**Screening of films that contain gallium for a specified ionisation energy**

Which of 15 films that contain gallium has an ionisation energy of 5.198 eV, within 0.070 eV? Candidates are calculated one by one, using PBEsol in VASP. The mean nearest-neighbour distance of each candidate is known from earlier calculations and is listed below.

```
candidate           crystal structure                    film  mean nearest-neighbour distance (Å)
GaInBP3(11-20)                   P3m1                   7.5 Å                                2.161
AlGaAsN(11-20)                   P3m1                   3.5 Å                                1.956
AlGa2AsP2(11-20)                 P3m1                   3.9 Å                                2.312
AlGaAsP(010)                   Pmc2_1                  20.4 Å                                2.380
GaIn4As5(100)                     I-4                  14.2 Å                                2.586
AlGaS3(100)                      C2/m                  22.7 Å                                2.286
Al3GaO6(0001)                       –  9 Å, Ga at the surface                                1.820
GaSiO3(11-20)                   P-31m                   9.4 Å                                1.767
Ga5As4P(100)                     Imm2                   6.0 Å                                2.405
Ga3In2P5(11-20)                   R3m                   4.0 Å                                2.347
GaIn2P3(010)                     Imm2                   6.1 Å                                2.442
Al3GaBiAs3(11-20)                 R3m                  10.3 Å                                2.483
AlGa4Sb2As3(11-20)                R3m                   8.3 Å                                2.503
GaN(110)                  zinc blende                   9.5 Å                                1.903
Ga5Sb2As2P(11-20)                 R3m                   4.1 Å                                2.414
```

For films that contain gallium, previous results indicate that the ionisation energy is mostly lower where the mean nearest-neighbour distance is larger. The choice of the next candidate follows this trend.

We began with Ga5As4P(100), which gives 5.074 eV. The value falls short of the target. We therefore moved to Ga3In2P5(11-20), whose mean nearest-neighbour distance is smaller at 2.347 Å, and obtained 5.526 eV. The last two results, joined by a straight line, point to a mean nearest-neighbour distance of about 2.389 Å. AlGaAsP(010), with 2.380 Å, is the closest remaining candidate and gives 5.161 eV. This is the crystal sought, and the search ends after three runs.